This part of the report searches 13 crystals that contain zinc for one with an effective electron mass of 0.63 mₑ, within 0.01 mₑ, and the effective electron mass of each candidate is calculated in turn with PBEsol+D3(BJ) in SIESTA. Earlier calculations provide the minimum direct gap of all the candidates, and these values are collected in the following table.

| candidate | minimum direct gap (eV) |
|---|---|
| Zn5Se2S3 (R3m) | 1.82 |
| MgZnSe2 (P3m1) | 1.82 |
| ZnSnO2 (P2_1/m) | 1.51 |
| Zn5SeS4 (I-4m2) | 2.14 |
| Zn7Se3S4 (R3m) | 1.68 |
| NaZnHBr2 (Pmmm) | 2.44 |
| Zn3TeS2 (P3m1) | 0.37 |
| ZnCdAsI (P3m1) | 0.41 |
| Zn2HgSeS2 (Cm) | 0.98 |
| Zn3HgSe2S2 (Pmm2) | 0.86 |
| ZnCd4Se5 (I-4m2) | 0.77 |
| MgZnSe2 (P6_3mc) | 1.83 |
| Zn2CdHgS4 (P3m1) | 0.80 |

Earlier results for crystals that contain zinc show that those with a larger minimum direct gap mostly also have a larger effective electron mass, and this trend was used to guide the choice of candidates.

I started with Zn2CdHgS4, and its effective electron mass comes out as 0.12 mₑ. This is too low, so the next candidate should have a larger minimum direct gap: NaZnHBr2, with a minimum direct gap of 2.44 eV, which gives 0.63 mₑ. This meets the target of 0.63 mₑ within the tolerance, so the search ends with this crystal after two runs.